We seek the shear strain between [110] and [001] at which the minimum direct gap of Al2GaInN4 (P-42m) reaches 1.845 eV within 0.008 eV, using calculations with PBEsol in the unnamed plane-wave code. Calculations are available only at 0, +2.25, +4.5 and +6.75 %.

We start at 0 %, which gives 1.883 eV. The first run, at the limit of the available settings, gave too high a value. Only the settings on one side are left, and +2.25 % is tried next: 1.870 eV.

A straight line through the last two runs reaches the target at about +6.6 %. The nearest available setting, +6.75 %, gives 1.767 eV. The target lies between the results at +2.25 % and +6.75 %, so the next run is at +4.5 %, between them. It gives 1.830 eV. Between the neighbouring settings +2.25 % and +4.5 % the result passes the target of 1.845 eV, yet neither run is within tolerance. The nearest result is 1.830 eV, from +4.5 %. Interpolating linearly gives about +3.7 % for the target.